**Screening crystals that contain indium by their Young's modulus**

Calculations with PET-MAD-S 1.6 in UPET 0.3.1 are used to identify which of 13 crystals that contain indium reaches a Young's modulus of 38 GPa, within 3 GPa, by taking the candidates one at a time. The table below lists, for each candidate, the volume per atom obtained in earlier calculations.

```
candidate            volume per atom (Å³)
In5As2P3 (Cm)                       26.76
Zr3HfIn6Au6 (I-42m)                 19.93
GaInSbAs (R3m)                      28.81
GaInBiAs (R3m)                      30.16
In2Cu2Se3S (C2)                     23.68
InAuS3 (Cc)                         24.17
Al2InSbN4 (Pm)                      13.39
Ga2In2SbP3 (Pm)                     24.84
In8SbAs6P (Cm)                      28.81
InCuAgSn (Pm)                       20.19
In5TlBi6 (P-4m2)                    30.77
AlInAg2Te4 (I-4)                    32.33
Sc3In2N5 (I4/mmm)                   11.85
```

In earlier results for crystals that contain indium, a larger volume per atom has mostly been accompanied by a lower Young's modulus. We use this trend to decide which of the candidates to examine.

The first candidate is Zr3HfIn6Au6, and its Young's modulus comes out as 84 GPa.

Because the last value is too high, the next candidate should have a larger volume per atom. InAuS3, at 24.17 Å³, is chosen and yields 40 GPa.

This crystal is therefore the one the search was looking for.